# Screening of crystals of four elements for band gap

The task is to identify which of 12 crystals of four elements has a band gap of 1.2 eV, within 0.2 eV. The band gap is calculated for one candidate at a time with HSE06 in Quantum ESPRESSO. The calculations were performed on structures that had been relaxed beforehand with PBE.

The mean atomic mass of each candidate is already known and is listed below.

```
candidate   structure  mean atomic mass (u)
CsLuS2O8         C2/m                    42
MgH4Cl2O2        C2/m                    15
Cs2Na2SiO4        P-1                    45
Ba2ZrTiO6      P4/mmm                    51
LaScAl2O6         R32                    33
Na2YAuCl6       Fm-3m                    54
BaSrZr2O6      Pmn2_1                    50
ScAlBr4Cl2        P-1                    58
LaYAl2O6          R32                    38
Cs2Li2SiO4        P-1                    41
KTaSO2         P4/mmm                    57
K2MgZnF6        Fm-3m                    28
```

Among crystals of four elements, a higher mean atomic mass has in earlier results mostly gone with a smaller band gap. The choice of candidates is guided accordingly. A first calculation, for K2MgZnF6, gives 7.9 eV. With the result too high, a candidate with a higher mean atomic mass is selected, namely KTaSO2 at 57 u. It yields 1.3 eV. This crystal matches the target of 1.2 eV within the tolerance. The search ends after two runs.